# Crystals that contain carbon screened by Young's modulus

Our candidates are 8 crystals that contain carbon. The goal is a Young's modulus of 464 GPa, within 6 GPa. Each calculation uses AM05 in SIESTA 5.4.2 and covers one crystal.

Earlier calculations give the volume per atom of each candidate. Here they are.

\begin{tabular}{lr}
\hline
candidate & volume per atom (Å³) \\
\hline
TaNbC2 (P4/mmm) & 10.9 \\
SiCO4 (F-43m) & 13.6 \\
ZrC (rock salt) & 12.7 \\
VC (rock salt) & 8.7 \\
HfC (rock salt) & 12.2 \\
MoC (rock salt) & 10.2 \\
TiC (rock salt) & 9.9 \\
Ta3MoC4 (Pm-3m) & 10.7 \\
\hline
\end{tabular}

We can lean on earlier results for crystals that contain carbon. In those, crystals with a larger volume per atom mostly had a lower Young's modulus. The choice follows this trend. First candidate: Ta3MoC4. Its Young's modulus is 561 GPa. We are above the target. So we look for a larger volume per atom. ZrC, at 12.7 Å³, gives 417 GPa. A linear estimate through the last two points gives a volume per atom of about 12.0 Å³. Among the remaining crystals, HfC is nearest (12.2 Å³). We get 465 GPa. This is the crystal we were looking for.